## Picking one of the crystals of space group P6_3/mmc that contain nitrogen by its elastic constant C44

We look for an elastic constant C44 of 133.1 GPa, within 5.0 GPa, among 12 crystals of space group P6_3/mmc that contain nitrogen. The elastic constant C44 is calculated with PET-OMat-S in UPET, one candidate at a time.

First, the volume per atom of every candidate. Earlier calculations give these values:

```json
[
  {"candidate": "CrMoN2", "volume per atom (Å³)": 9.06},
  {"candidate": "RuWN2", "volume per atom (Å³)": 10.20},
  {"candidate": "Nb2AlN", "volume per atom (Å³)": 14.26},
  {"candidate": "MgWN2", "volume per atom (Å³)": 9.89},
  {"candidate": "Ti4SiN3", "volume per atom (Å³)": 11.00},
  {"candidate": "Cr4AlN3", "volume per atom (Å³)": 10.04},
  {"candidate": "Hf4GaN3", "volume per atom (Å³)": 13.63},
  {"candidate": "YNbN2", "volume per atom (Å³)": 12.33},
  {"candidate": "Ti2AlN", "volume per atom (Å³)": 13.27},
  {"candidate": "MgAgN", "volume per atom (Å³)": 14.62},
  {"candidate": "Zr2AlN", "volume per atom (Å³)": 16.58},
  {"candidate": "Hf2AlN", "volume per atom (Å³)": 15.84}
]
```

Earlier results give us a rule of thumb for crystals of space group P6_3/mmc that contain nitrogen. When the volume per atom is larger, the elastic constant C44 is mostly lower. This guides which candidate we try.

First candidate: YNbN2. Its elastic constant C44 is 158.1 GPa. This is too high, so we go to a crystal with a larger volume per atom. That is Hf4GaN3, with 13.63 Å³. Its result is 132.0 GPa. That is close enough to 133.1 GPa. This crystal is the one we wanted.